A value of the pressure is sought for which HgTe4S (Pmmn) has a volume per atom of 28.210 Å³, within 0.300 Å³. The volume per atom is calculated with PET-MAD-S 1.6 using UPET. The available settings are restricted to 0, 1.5, 3 and 6 GPa.

At 0 GPa, a value of 32.062 Å³ is obtained. A value that is too high has been obtained up to this point. Given that pressure lowers the volume per atom, the next run is made at 1.5 GPa. The result is 28.411 Å³. With this result inside the tolerance, the search is complete after two runs.